Finding a crystal with a set band gap among crystals that contain arsenic

This search runs through 14 crystals that contain arsenic one by one. It stops at a band gap of 2.1 eV, within 0.1 eV. All calculations use mBJ in VASP 6.6.1. The structures were relaxed beforehand with PBEsol. The mean atomic mass of all candidates is already at hand:

```
candidate  structure  mean atomic mass (u)
NaAsTeSe        P3m1                    76
Al2InAs3      Cmc2_1                    66
Al5As3P2         R3m                    42
SbAsO4        I4_1/a                    43
GaAlAs2         P3m1                    62
GaInSbAs          Pm                    95
In2BAsP2        Imm2                    63
In3AsP2        I-4m2                    80
Ga3As2P         P3m1                    65
Ag3AsSe3         R3c                    91
As2O5           Fdd2                    33
Li6AsPO8         P23                    17
B4As3N         P-43m                    35
GaAl3As4        P3m1                    56
```

For crystals that contain arsenic, mean atomic mass and band gap tend to move in opposite directions. Earlier results show a higher mean atomic mass mostly paired with a smaller band gap. This steers the choice.

The opening candidate, In3AsP2, yields 1.2 eV.

That is too low. The next candidate has a lower mean atomic mass: Al2InAs3, at 66 u. It gives 2.0 eV.

This is the crystal that was looked for. The search took two runs.